The Debye temperature of TiNiGe (half-Heusler) is to be brought to 438.0 K, within 0.1 K, by choosing the share of Ti replaced by Zr. Each run is a MACE-MPA-0+D3(BJ) calculation in MACE 0.3.16. We may carry out runs at 0, 25, 50, 75 and 100 % and at no intermediate or additional settings.

We start at 25 % and obtain 437.7 K.

This is too low, and one run does not show which way to go, so a second run is made at 0 %. It gives 438.0 K.

This falls within the tolerance, which ends the search.